### Tuning the volume per atom of Ti3GeO8 (Cmmm) by biaxial strain in the (010) plane

Task: find the biaxial strain in the (010) plane at which the volume per atom of Ti3GeO8 (Cmmm) reaches 10.40 Å³, within 0.04 Å³. Calculations with MACE-MPA-0 in MACE. Runs are available only at -2.4, -1.2, 0, +1.2 and +2.4 %.

At −1.2 %: 10.22 Å³. Value so far is too low. Since stretching a crystal usually gives it more volume, the next setting is 0 %, which gives 10.43 Å³. That meets the tolerance. No further runs needed. By interpolation, 10.40 Å³ falls at roughly −0.17 %.